# Tuning the biaxial strain in the (100) plane to reach a chosen band gap for CdSiAs2 (I-42d)

Using mBEEF in VASP, we searched for the biaxial strain in the (100) plane at which the band gap of CdSiAs2 (I-42d) equalled 1.222 eV within 0.009 eV. Calculations were limited to the settings -1, 0, +1 and +2 %.

The first run, at 0 %, gave 1.173 eV. As the first value was too low and its trend unknown, a second run was made at +1 %, which gave 1.115 eV. Drawing a straight line through the last two results, we estimated the target at about −0.8 %. We ran at −1 %, the nearest available setting, and obtained 1.227 eV. This was within the tolerance of the target, and the search ended after three runs.